To find the biaxial strain in the (001) plane at which ZrHfN2 (P4/mmm) has a density of 10.78 g/cm³ (within 0.03 g/cm³), I did a series of PET-MAD-S 1.6 runs with UPET. We can run at -3, -2, -1 and 0 %, but not at anything in between or beyond those.

To begin with I did a run at -3 % and got 10.94 g/cm³.

Because stretching a crystal usually lowers its density, a value that is too high tells you which side of the range to search. I therefore went to -2 % and got 10.76 g/cm³. That falls within the tolerance, so no further runs were needed.